A volume per atom of 7.62 Å³, within 0.30 Å³, is the target for a search among 13 crystals of space group R-3m. Each candidate is calculated in turn with LAK in VASP 6.6.1. Values of mean atomic mass, already known, are tabulated for the candidates below.

```
candidate	mean atomic mass (u)
Cs2Cd2Br3Cl3	83.7
TiVSi2	38.7
HfAlC2	57.4
TiTaSi2	71.2
CeSnO4	53.8
CoAgO2	49.7
NiRu	79.9
HfTi6C7	39.3
CoPtO2	71.5
In3BN4	51.4
AlCuO2	30.6
B4C	11.1
TiNbSi2	49.2
```

The choice is guided by earlier results for crystals of space group R-3m, in which a higher mean atomic mass mostly came with a larger volume per atom.

The volume per atom of TiTaSi2, taken first, comes out as 16.97 Å³. As the last value lies above the target, TiVSi2, with a lower mean atomic mass of 38.7 u, follows. It yields 15.67 Å³. A lower mean atomic mass is sought because the last value is too high. The candidate B4C (11.1 u) is taken and gives 7.46 Å³. The crystal sought is thereby found, and no further candidates are examined.